At which pressure does the change in volume per atom of CaHfO3 (cubic perovskite) reach −6.250 %, to within 0.200 %? Calculations with PBE in GPAW can answer that. Not every setting is open to calculation. Runs can be carried out at 3, 6, 9 and 12 GPa only.

The first run, at 6 GPa, gives −3.298 %.

With the value too high and no direction yet known, the next calculation goes to 12 GPa. It returns −6.111 %. This lands close enough to the target of −6.250 %, and the search stops there.